We search 9 sulfur-doped crystals for one with a maximum gap near the Fermi level of 0.496 eV, give or take 0.080 eV, running r2SCAN+D3(BJ)-ATM in the unnamed plane-wave code for one candidate at a time.

Below, the table gives each candidate with its change in volume per atom from earlier calculations.

| candidate | crystal structure | defect | change in volume (%) |
|---|---|---|---|
| Ca2Ta2O7 | Fd-3m | S-doped, cell of 44 atoms | 2.66 |
| Bi2Se3 | R-3m | S-doped, cell of 35 atoms | -0.50 |
| Sb2Te2Se | R-3m | S-doped, cell of 35 atoms | -1.04 |
| Sr3V2O8 | R-3m | S-doped, cell of 52 atoms | 2.72 |
| BiVO4 | I4_1/amd | S-doped, cell of 36 atoms | 3.77 |
| ZnGeO3 | R3c | S-doped, cell of 40 atoms | 3.62 |
| KNbO3 | P4mm | S-doped, cell of 40 atoms | 3.32 |
| Sc3GaN4 | R-3m | S-doped, cell of 32 atoms | 3.39 |
| Ba2MgP2 | Ibam | S-doped, cell of 30 atoms | -0.80 |

The choice follows a trend from earlier results: in sulfur-doped crystals, the change in volume per atom and maximum gap near the Fermi level mostly rise together, so a larger change in volume per atom points to a larger maximum gap near the Fermi level.

Starting candidate S-doped BiVO4. Result: 2.588 eV. Since the value is too high, we try S-doped Ba2MgP2, which has a smaller change in volume per atom (-0.80 %). Result: 0.952 eV. The result lies above the target. Next is S-doped Sb2Te2Se, whose change in volume per atom is smaller (-1.04 %), and it yields 0.297 eV. The search ends with no match after three runs. Judging by the results and the guiding rule, the wanted change in volume per atom lies between -1.04 % and -0.80 %, but the untried candidates offer nothing there. The best result remains 0.297 eV for S-doped Sb2Te2Se.